To find which of 11 crystals of space group R-3m reaches a longitudinal speed of sound of 5.34 km/s to within 0.20 km/s, candidates were calculated in turn using r2SCAN as implemented in VASP 6.6.1.

For each candidate, the mean nearest-neighbour distance had already been calculated. These values are as follows.

| candidate | mean nearest-neighbour distance (Å) |
|---|---|
| Y2HfB6 | 2.10 |
| Zr2AlB6 | 2.01 |
| LaTlTe2 | 3.31 |
| Sn2SO3 | 2.18 |
| MnS | 2.58 |
| Ir | 2.71 |
| BaSiF6 | 1.83 |
| Cs4SeS | 3.56 |
| CoPtO2 | 1.92 |
| ScInN2 | 2.28 |
| ScInTe2 | 3.06 |

For crystals of space group R-3m, earlier calculations indicate that the longitudinal speed of sound is mostly lower where the mean nearest-neighbour distance is larger. The search made use of this. The first candidate is MnS, whose longitudinal speed of sound comes out as 5.89 km/s. This is too high, so a crystal with a larger mean nearest-neighbour distance is taken next: ScInTe2, with a mean nearest-neighbour distance of 3.06 Å. It gives 3.40 km/s. From the last two results, a linear estimate points to a mean nearest-neighbour distance of about 2.69 Å. Among the crystals not yet calculated, Ir lies nearest, at 2.71 Å, and gives 5.29 km/s. Its result meets the target of 5.34 km/s within the tolerance, which identifies it as the crystal sought.